A crystal with a target gap between filled and empty levels among nitrogen-doped crystals

To find which of 10 nitrogen-doped crystals comes within 0.050 eV of a gap between filled and empty levels of 1.554 eV, I ran r2SCAN in the unnamed plane-wave code for one candidate at a time.

Previous calculations provide the change in volume per atom for all candidates, as follows:

```
candidate	crystal structure	defect	change in volume (%)
MgCdSeS	Pmm2	N-doped, cell of 32 atoms	-3.11
Mg2CdO3	P-3m1	N-doped, cell of 24 atoms	0.77
HfSiC2	P3m1	N-doped, cell of 36 atoms	-0.35
Al4SbAs2P	P-42m	N-doped, cell of 64 atoms	-1.97
CdSnO3	R-3	N-doped, cell of 40 atoms	0.49
Zr3GeO8	Cmmm	N-doped, cell of 24 atoms	1.05
ZrTi2Pb3O9	Pmm2	N-doped, cell of 30 atoms	-0.04
CaNi4O8	R-3m	N-doped, cell of 26 atoms	-1.01
MgZnO2	P3m1	N-doped, cell of 36 atoms	0.46
La2MgHfO6	P2_1/c	N-doped, cell of 40 atoms	0.48
```

For nitrogen-doped crystals, earlier results show a larger gap between filled and empty levels mostly in those with a larger change in volume per atom. The search follows this.

For N-doped La2MgHfO6, the first candidate, the result is 1.291 eV. The value is too low, so a larger change in volume per atom is needed. N-doped Zr3GeO8, at 1.05 %, gives 1.556 eV. This crystal is the one being sought, so the search ends after two runs.